Target: a maximum zone-centre phonon frequency without LO shift of 144.7 cm⁻¹ for ZrHf (WC type), give or take 0.5 cm⁻¹. The setting to find is the biaxial strain in the (0001) plane. Calculations are done with PBEsol in VASP 6.6.1. The available settings are 0, +1, +2 and +3 %. There are no runs at any other setting.

We start at 0 %. That gives 135.2 cm⁻¹. We started at one end of the settings and landed too low. So the search continues on the only side left, with +1 %, giving 135.8 cm⁻¹. The last step helped but fell short, so +2 % next. It gives 139.6 cm⁻¹. On a straight line through the last two results, the target sits at about +3.3 %. At +3 %, the nearest setting, we get 144.8 cm⁻¹. That is close enough to 144.7 cm⁻¹, within the tolerance, so the search ends after four runs.